## Finding the pressure at which Ba2ZrTiO6 (Fm-3m) has the desired minimum direct gap

Calculations with r2SCAN, run in Quantum ESPRESSO, are used to find the pressure that gives Ba2ZrTiO6 (Fm-3m) a minimum direct gap of 3.015 eV within 0.010 eV. The structures used were those relaxed previously with PBE, a separate method. Only the settings 0, 5, 10 and 20 GPa are available for runs.

The initial run at 0 GPa gives a value of 2.851 eV.

Since the first run was made at an extreme setting and returned a value that was too low, the search can continue in one direction only. The next run used 10 GPa and gave 3.020 eV. The target is 3.015 eV, and this result falls within the tolerance. The search ends after two runs.